Finding the biaxial strain in the (0001) plane that gives Sb2TeSeS (R3m) a chosen density

The aim is to find the biaxial strain in the (0001) plane at which Sb2TeSeS (R3m) has a density of 6.05 g/cm³, within 0.01 g/cm³. The runs were made with MACE-MPA-0+D3(BJ) in MACE 0.3.16. The choice is limited to -0.75, 0, +0.75 and +1.5 %, since these are the only settings at which runs can be made.

A first run is made at 0 %. It gives 6.02 g/cm³. It is known that stretching a crystal usually lowers its density. As the value obtained so far is too low, the search moves to -0.75 %, and the result there is 6.05 g/cm³. This is within the tolerance of the target, so the search ends after two runs.